### A worked example: setting the uniaxial stress of Co3PdPt2 (P4/mmm) through the strain along [110] under uniaxial stress

In this example we ask at which strain along [110] under uniaxial stress the uniaxial stress of Co3PdPt2 (P4/mmm) reaches 1.7 GPa, within 0.3 GPa. We answer the question with calculations using PBEsol in VASP 6.6.1. The available settings are limited to -1.6, -0.8, +0.8 and +1.6 %, and the answer must be sought among these.

At −1.6 %, the calculated value is −3.4 GPa. The current value is too low. From physics we expect the following: more stretching needs more tensile stress. Following this, we continue with +0.8 % and obtain 1.7 GPa. The result meets the target of 1.7 GPa within the tolerance, and no further runs are needed.